# Formation energy of crystals of space group I4mm and selection of a candidate

A crystal with a formation energy of −2.679 eV/atom, within a tolerance of 0.100 eV/atom, is sought among 11 crystals of space group I4mm. Calculations are performed one crystal at a time, with LAK in VASP. The mean nearest-neighbour distance of each candidate is known from earlier calculations and is listed below.

\begin{tabular}{lr}
\hline
candidate & mean nearest-neighbour distance (Å) \\
\hline
Hf2TiSnPb4O12 & 2.0907 \\
ZrTi3NbN5 & 2.1415 \\
Ti3NbMoN5 & 2.1357 \\
ZrTiPb2O6 & 2.0639 \\
TiCu2AgMo & 2.7273 \\
AlWMo & 2.7053 \\
CrAlMo & 2.5819 \\
HfTi3NbN5 & 2.1436 \\
SrPtSn3 & 2.8564 \\
ZrSnPb2O6 & 2.1618 \\
TiTaCu2Ag & 2.7421 \\
\hline
\end{tabular}

In earlier results for crystals of space group I4mm, the mean nearest-neighbour distance and the formation energy mostly rise together: a larger mean nearest-neighbour distance goes with a higher formation energy. This trend is used in selecting the next candidate.

CrAlMo was calculated first and yielded 0.054 eV/atom. To bring the value down, the search moved to a smaller mean nearest-neighbour distance: ZrTiPb2O6, with 2.0639 Å, gave −2.740 eV/atom. This is within the tolerance of the target, so this crystal is the one sought, and the search was ended after two runs.